To find which of 13 crystals of 5 elements has a volume per atom of 20.385 Å³ within 0.500 Å³, candidates are calculated one at a time with LDA in CP2K 2026.2.

Already available for all candidates is the mean atomic mass, listed here:

```
candidate             mean atomic mass (u)
ScInSiSnO7 (P1)                      38.05
Mn2BiSbSe4I2 (Cm)                   101.03
AlIn5AsPN4 (Cm)                      63.58
Al3Ga3Sb2As3P (P31m)                 65.78
ScAlGa2In2N6 (P1)                    43.76
Zn2AlAgSO3 (Cm)                      43.21
Al6GaInAs2P6 (Cm)                    42.63
YAlGa3In3N8 (Pm)                     48.85
ScAlSnPbO6 (R3)                      49.38
Al2Ga3InSb3N3 (P31m)                 65.44
AlGa3InAsP4 (Cm)                     54.98
Sn4Pb6Te6SeS3 (C2)                  132.94
TiMoTeSe2S (Pm)                      76.90
```

In earlier results for crystals of 5 elements, mean atomic mass and volume per atom have mostly risen together, a higher mean atomic mass going with a larger volume per atom. This helps decide which candidate to try.

1. First, ScAlSnPbO6 is calculated. Its volume per atom is 11.563 Å³.
2. The result is below the target. The next candidate, Mn2BiSbSe4I2, has a higher mean atomic mass of 101.03 u and gives 25.628 Å³.
3. On a straight line through the two latest results, the target corresponds to a mean atomic mass near 81.78 u. Next is TiMoTeSe2S, the closest of those left at 76.90 u. It gives 20.733 Å³.

This is the crystal the search was looking for, found after three runs.